Which biaxial strain in the (0001) plane sets the minimum direct gap of AlN (wurtzite) to a given value

The aim is the biaxial strain in the (0001) plane at which AlN (wurtzite) has a minimum direct gap of 5.7 eV (tolerance 0.1 eV). Runs were done with HSE06 in VASP 6.6.1. Structures were not relaxed at this level but taken from a PBEsol relaxation. The setting can only take the values -2, -1, 0, +1 and +2 %.

I began at +1 % and got 5.3 eV.

Too low. With a single point the direction is unknown, so a second run at -1 %: 5.7 eV. That is close enough to 5.7 eV to be within the tolerance, so no further runs are needed.